**Which crystal fits? A target density among crystals that contain caesium**

This search covers 13 crystals that contain caesium. The goal is a density of 4.164 g/cm³, within 0.080 g/cm³. Candidates are calculated one at a time with PBE in VASP 6.6.1.

Each candidate comes with a known mean atomic mass. Here are the values.

| candidate | structure | mean atomic mass (u) |
|---|---|---|
| Cs2SnPbI6 | P4/mmm | 135.3 |
| Cs2Al2SO3 | R-3m | 50.0 |
| CsMgCl3 | P6_3/mmc | 52.7 |
| CsNaF2 | P4/mmm | 48.5 |
| Cs2Ag2I3Cl3 | Fmm2 | 96.9 |
| CsSrI3 | P1 | 120.2 |
| CsPbI3 | cubic perovskite | 144.2 |
| Cs2TlFeF6 | Fm-3m | 64.0 |
| Cs2Pb2I3Br3 | Pmm2 | 130.1 |
| CsNaCd8As6 | Pmmm | 94.0 |
| CsBr | CsCl type | 106.4 |
| Cs2Ca2Br3Cl3 | P-6m2 | 69.2 |
| CsLiBr2 | P4/nmm | 74.9 |

The choice is guided by earlier results for crystals that contain caesium. In those, the mean atomic mass and the density mostly increase together. A higher mean atomic mass therefore points to a higher density.

We begin with CsMgCl3, which gives 2.912 g/cm³. The result is below the target. The next candidate should have a higher mean atomic mass. We take CsBr, whose mean atomic mass is 106.4 u. It gives 4.171 g/cm³. This crystal meets the tolerance. The search ends after two runs.